The task is to find, among 11 elemental crystals, one with a linear thermal expansion coefficient at 300 K of 6.07 ×10⁻⁶/K within 0.70 ×10⁻⁶/K. Candidates are calculated one after another using PBEsol in VASP.

The table below lists the bulk modulus of every candidate, taken from earlier calculations.

```json
[
  {"candidate": "Ga", "structure": "Cmce", "bulk modulus (GPa)": 61.4},
  {"candidate": "Si", "structure": "Cmcm", "bulk modulus (GPa)": 81.6},
  {"candidate": "Au", "structure": "bcc", "bulk modulus (GPa)": 175.1},
  {"candidate": "Os", "structure": "hcp", "bulk modulus (GPa)": 444.1},
  {"candidate": "Ru", "structure": "fcc", "bulk modulus (GPa)": 344.0},
  {"candidate": "Au", "structure": "hcp", "bulk modulus (GPa)": 174.0},
  {"candidate": "P", "structure": "R-3m", "bulk modulus (GPa)": 67.6},
  {"candidate": "Se", "structure": "P3_121", "bulk modulus (GPa)": 29.1},
  {"candidate": "Pt", "structure": "P6_3/mmc", "bulk modulus (GPa)": 288.0},
  {"candidate": "B", "structure": "R-3m", "bulk modulus (GPa)": 218.4},
  {"candidate": "Ca", "structure": "P6_3/mmc", "bulk modulus (GPa)": 18.0}
]
```

Earlier results for elemental crystals show that those with a higher bulk modulus mostly have a smaller linear thermal expansion coefficient at 300 K, and we use this to guide the choice. The search begins with Au (bcc), for which the result is 14.39 ×10⁻⁶/K. The result is above the target, so we move to a crystal with a higher bulk modulus. We choose Ru (344.0 GPa), which gives 7.57 ×10⁻⁶/K. Too high. A higher bulk modulus should help, so Os is next, with a bulk modulus of 444.1 GPa. It gives 4.72 ×10⁻⁶/K. Over three runs, no crystal matched. Taking the results and the search rule together, the bulk modulus of the crystal sought ought to lie between 344.0 GPa and 444.1 GPa. No candidate left untried has a value in that range, so the search ends here. The best result was 4.72 ×10⁻⁶/K, for Os.